We look for the biaxial strain in its plane at which the band gap of WMo3S8 (single layer) reaches 1.46 eV, within 0.04 eV, using PBEsol in PySCF 2.15.1. The structures had been relaxed beforehand with PBE. Only the settings 0, +0.8, +1.6 and +3.2 % are available for runs.

Starting at 0 %, the calculation yields 1.64 eV.

Because the first run already sat at one end of the range and came out too high, the search can only move to one side. With +0.8 %, the result is 1.45 eV.

Since this falls within the tolerance, no further run is needed.